Finding the pressure that gives VB2 (P6/mmm) a chosen lattice parameter a

For VB2 (P6/mmm), we look for the pressure that gives a lattice parameter a of 2.972 Å, to within 0.002 Å. Each run is an r2SCAN calculation in VASP 6.6.1. The choice is restricted to 0, 5, 10 and 15 GPa, since these are the only settings at which a run can be made.

Starting at 0 GPa, we find 2.987 Å.

So far the value is too high. Physics gives a clear hint here: pressure usually shortens the lattice parameters. Following that hint, we move to 5 GPa and obtain 2.973 Å.

That is close enough to the target of 2.972 Å, so we stop.